Search among crystals of space group P-1 for a specified volume per atom

Which of 12 crystals of space group P-1 has a volume per atom of 11.80 Å³, within 0.50 Å³? To answer this, candidates are calculated one after another using MACE-MPA-0+D3(BJ) in MACE.

The search is guided by the mean atomic mass, which is already known for all candidates:

| candidate | mean atomic mass (u) |
|---|---|
| Ba2Sr2Zr3HfO12 | 54.7 |
| Ga8GeSnO16 | 38.7 |
| Ba2Sr2ZrHf3O12 | 63.4 |
| Sc8Al2GaInN12 | 31.9 |
| Ga2Ge4O11 | 35.6 |
| ZrHfCl8 | 55.3 |
| LiMnO2 | 23.5 |
| NbBiO4 | 61.0 |
| Mg2ZnCdCl8 | 42.5 |
| Ba2LaRuO6 | 61.1 |
| Mg2BrCl3 | 39.1 |
| H5C9SClO | 11.6 |

Earlier results for crystals of space group P-1 show that those with a higher mean atomic mass mostly have a larger volume per atom, and this guides the choice of candidates. First to be calculated is Ba2Sr2ZrHf3O12, with a volume per atom of 14.31 Å³. The result lies above the target. The next choice, ZrHfCl8, has a lower mean atomic mass of 55.3 u and gives 28.11 Å³. With ZrHfCl8 the value drifted away from the target instead of approaching it. This indicates that the mean atomic mass is not the whole story, and the search continues. Since the result is above the target, H5C9SClO is chosen next for its lower mean atomic mass of 11.6 u. Its result is 11.78 Å³. This crystal is therefore the one being looked for.